**Pressure needed to reach a target mean nearest-neighbour distance in TaSbO5 (I4mm)**

Using PBEsol in GPAW 26.7.0, we determine at which pressure the mean nearest-neighbour distance of TaSbO5 (I4mm) comes to 1.8822 Å, within 0.0020 Å. Keep in mind that runs exist only for 0, 2.5, 5 and 7.5 GPa, so the answer must be one of these settings.

We begin at 0 GPa, where the calculation gives 1.8943 Å. The value so far is too high. Since pressure usually brings the atoms closer together, the next setting to try is 5 GPa, which gives 1.8723 Å. From the last two runs, a linear estimate places the target at roughly 2.7 GPa. The next run is at 2.5 GPa, the closest available setting, and yields 1.8829 Å. This is within the tolerance, so the search ends here.